The task is to find, among 9 crystals of space group F-43m, a crystal whose mean nearest-neighbour distance is 2.624 Å within 0.040 Å. We use SCAN in GPAW and calculate one candidate after the other.

The following table gives the known mean atomic mass for each candidate.

\begin{tabular}{lr}
\hline
candidate & mean atomic mass (u) \\
\hline
CsKPdF6 & 43.60 \\
SiGeO4 & 27.45 \\
Li2GaPd & 47.51 \\
TiAlIrRu & 92.03 \\
CsKPtF6 & 53.45 \\
CsKNiF6 & 38.30 \\
MgZrInIr & 105.64 \\
ZrSiO4 & 30.55 \\
Li2GaRh & 46.63 \\
\hline
\end{tabular}

Earlier results tell us something useful here: among crystals of space group F-43m, the mean nearest-neighbour distance is mostly larger when the mean atomic mass is higher. The choice of candidates follows this trend.

For CsKPdF6, our first candidate, the calculation gives 2.169 Å. The result is below the target. We therefore pick a crystal with a higher mean atomic mass, CsKPtF6 (53.45 u), and get 2.185 Å. We need a higher result, which points to a higher mean atomic mass. TiAlIrRu, with 92.03 u, gives 2.612 Å. That is close enough to the target of 2.624 Å, so the search ends with this crystal after three runs.